An ionisation energy to order: choosing from films with (001) faces

The task: find among 10 films with (001) faces one whose ionisation energy is 5.785 eV, within 0.100 eV. I worked through the candidates one at a time with rev-vdW-DF2 in VASP. The atomic positions and cells had been relaxed with PBE before I ran these calculations. Here is the band gap of each candidate, as found in earlier calculations.

```
candidate      crystal structure                    film  band gap (eV)
MgH2(001)                 rutile                  12.0 Å           3.43
SiO2(001)                      –   9 Å, O at the surface           3.41
Sc2InN3(001)                Immm                  19.4 Å           0.46
GeO2(001)                      –   9 Å, O at the surface           0.47
LuN(001)               rock salt                  11.9 Å           0.19
ZnAs(001)                   Pbca                  11.5 Å           0.53
Si5S2O8(001)                   –   9 Å, S at the surface           2.71
MoPbO4(001)               I4_1/a                  15.4 Å           2.75
Si5Se2O8(001)                  –  9 Å, Se at the surface           2.27
Si5Te2O8(001)                  –  9 Å, Te at the surface           1.49
```

Earlier results offer a useful hint for films with (001) faces. Those with a larger band gap mostly also have a higher ionisation energy, so I chose with that in mind. The search opens with Sc2InN3(001), whose ionisation energy turns out to be 4.033 eV. The value is too low, so the next candidate has a larger band gap: Si5Se2O8(001), at 2.27 eV, giving 6.549 eV. A linear estimate points to a band gap of roughly 1.72 eV. Among the remaining crystals, Si5Te2O8(001) is closest at 1.49 eV, and its result is 5.749 eV. This crystal fits the target of 5.785 eV, and I stopped there after three runs.